### Progress report: strain along [111] under uniaxial stress and the band gap of AlSb (zinc blende)

The question for AlSb (zinc blende) is at which strain along [111] under uniaxial stress its band gap reaches 1.32 eV, within 0.02 eV. I am answering it with G0W0@PBE calculations in ABINIT 10.8.3. The starting point was a set of structures relaxed earlier with PBE. Runs are possible only at -3, -2, -1 and 0 %, so the answer has to come from these settings.

My first calculation was at 0 %. The result is 1.68 eV.

Since the first value, taken at one end of the available settings, was too high, the remaining candidates all lie on a single side. Next comes -1 %, and it gives 1.61 eV.

The result is still short of the target, so I went further, to -3 %. The result there is 1.32 eV.

This is within the tolerance, so I stopped the search after three runs.

Below is the full list of my runs up to this point, given in the order I ran them.

| strain (%) | band gap (eV) |
|---|---|
| 0 | 1.68 |
| -1 | 1.61 |
| -3 | 1.32 |